## Screening crystals of space group Cm for a set value of band gap

The task is to find, among 11 crystals of space group Cm, one with a band gap of 1.31 eV within 0.20 eV. The band gap is calculated with GLLB-SC in GPAW 26.7.0, candidate by candidate. All calculations use structures relaxed with PBE.

The candidates and their known mean atomic masses are listed below.

\begin{tabular}{lr}
\hline
candidate & mean atomic mass (u) \\
\hline
Hg2Pb2Te3Se & 159.67 \\
SiGeN2O & 28.95 \\
Al3InP4 & 39.96 \\
Mg3Hg3Se5S & 91.80 \\
SrZrO3 & 45.37 \\
AlGa4As5 & 68.05 \\
Ga4B3P7 & 37.72 \\
Sb4Te5Se & 120.40 \\
ZrHf2SiO8 & 50.36 \\
Ca2Mg4Bi3Sb & 92.61 \\
Ga3InN4 & 47.50 \\
\hline
\end{tabular}

In earlier results for crystals of space group Cm, the band gap is mostly smaller where the mean atomic mass is higher. This is used to pick candidates.

The first candidate is Ga3InN4, with a band gap of 1.75 eV. This is too high, so next is a crystal with a higher mean atomic mass: ZrHf2SiO8, with 50.36 u. It gives 6.54 eV. Contrary to the rule of thumb, ZrHf2SiO8 moved the result away from the target. Mean atomic mass alone does not decide it, and we go on. Since the value is too high, we pick Hg2Pb2Te3Se, whose mean atomic mass is higher at 159.67 u. The result is 1.28 eV. The target of 1.31 eV is met, and the search ends with this crystal.